Take CuAu (P4/mmm). Which pressure gives it a Fermi velocity of 10.625 ×10⁵ m/s, to within 0.006 ×10⁵ m/s? We'll find out by running PBEsol in VASP. Runs are possible at 0, 3, 6, 9 and 12 GPa. That's the full list.

The first run is at 0 GPa, and it gives 10.715 ×10⁵ m/s. The first run used the extreme setting. Its value came out too high. That leaves one direction. We try 6 GPa and get 10.655 ×10⁵ m/s. A linear estimate from the last two runs says about 9.0 GPa. Closest available is 9 GPa. It gives 10.622 ×10⁵ m/s. That is close enough to 10.625 ×10⁵ m/s. The search is done after three runs.